**The biaxial strain in the (0001) plane needed for a set density of LaCo5 (P6/mmm)**

Goal: the biaxial strain in the (0001) plane at which LaCo5 (P6/mmm) has a density of 8.164 g/cm³, within 0.009 g/cm³. Calculations with PBE in VASP 6.6.1. Runs are possible only at -0.75, 0, +0.75 and +1.5 %.

At 0 % the result is 8.285 g/cm³. Stretching a crystal usually lowers its density. With the value too high, this points to +1.5 %, which gives 8.168 g/cm³. This is within tolerance, and the search ends after two runs.